# Searching crystals of three elements for a target bulk modulus

Below, 11 crystals of three elements are examined one at a time until one has a bulk modulus within 8.00 GPa of 150.68 GPa. Each bulk modulus is calculated with r2SCAN in VASP 6.6.1.

For each candidate, the mean nearest-neighbour distance from earlier calculations is as follows.

```
candidate                  mean nearest-neighbour distance (Å)
WTeO6 (P4/mmm)                                            1.89
CsCdI3 (cubic perovskite)                                 3.24
InTlSe2 (I4/mcm)                                          2.83
Al2GaSb3 (P3m1)                                           2.67
In2AsP (P4/mmm)                                           2.79
Al2TeS (P4/mmm)                                           2.78
ZrGaCo2 (Heusler)                                         2.61
Co3IrSi4 (R3)                                             2.32
NiPt3Si8 (Pm-3m)                                          2.40
Hg4TeSe3 (P3m1)                                           2.70
Cd2HgTe3 (I-4m2)                                          2.84
```

Among crystals of three elements, a larger mean nearest-neighbour distance has mostly gone with a lower bulk modulus in earlier results. We use this to pick the next candidate.

Starting with Hg4TeSe3, we obtain 46.36 GPa. Since the value falls short of the target, Co3IrSi4 was taken next because of its smaller mean nearest-neighbour distance of 2.32 Å. The result is 249.92 GPa. The last two results, joined by a straight line, suggest a mean nearest-neighbour distance of about 2.51 Å. Among those left, ZrGaCo2 (2.61 Å) is closest. The result is 172.06 GPa. A straight line through the last two results puts the target at a mean nearest-neighbour distance of about 2.69 Å. Of the remaining candidates, Al2GaSb3 comes nearest (2.67 Å), and it gives 54.94 GPa. The search ends here without a match. Judging by the results so far and the rule that guided the search, the crystal we are looking for should have a mean nearest-neighbour distance between 2.61 Å and 2.67 Å, but none of the candidates not yet computed falls in that range. The closest result came from ZrGaCo2, at 172.06 GPa.